# Matching a required change in volume per atom within point defects in crystals that contain niobium

A change in volume per atom of -1.02 %, to within 0.10 %, is sought among 9 point defects in crystals that contain niobium. One candidate at a time is calculated with rev-vdW-DF2 in VASP.

Earlier calculations have given the distance to the site's neighbours for every candidate. These values are collected below.

| candidate | crystal structure | defect | mean distance to neighbours (Å) |
|---|---|---|---|
| YNbSe4 | P2/m | Ti-doped, cell of 24 atoms | 2.5947 |
| NbW3SeS7 | P3m1 | Br-doped, cell of 36 atoms | 2.6424 |
| NbSnSe2S2 | P3m1 | Sb-doped, cell of 24 atoms | 2.7119 |
| NbMnBr6 | P-31m | 16.7% S | 2.3367 |
| NbRhTe2Se2 | Pm | Cl-doped, cell of 24 atoms | 2.5700 |
| NbWTeSe3 | P3m1 | P-doped, −1% biaxial strain in the (0001) plane, cell of 24 atoms | 2.3987 |
| NbMoSe2S2 | P3m1 | I-doped, cell of 24 atoms | 2.8211 |
| NbVSe2S2 | P3m1 | Br-doped, cell of 24 atoms | 2.7325 |
| NbWTeS3 | P3m1 | I-doped, +0.8% biaxial strain in the (0001) plane, cell of 24 atoms | 2.7467 |

For point defects in crystals that contain niobium, a larger change in volume per atom has mostly been found together with a larger distance to the site's neighbours in earlier results, and candidates are chosen on this basis.

The first candidate is Ti-doped YNbSe4, and its change in volume per atom comes out as -0.30 %. Since the result is too high, a smaller distance to the site's neighbours is required. The candidate Cl-doped NbRhTe2Se2 (2.5700 Å) gives 1.00 %. The result for Cl-doped NbRhTe2Se2 moved away from the target, contrary to the rule of thumb, so the distance to the site's neighbours is evidently not the only factor. The search is continued. As the value lies above the target, P-doped NbWTeSe3 is selected, having a smaller distance to the site's neighbours of 2.3987 Å. It gives -1.01 %. This is the crystal that was sought, and the search ends after three runs.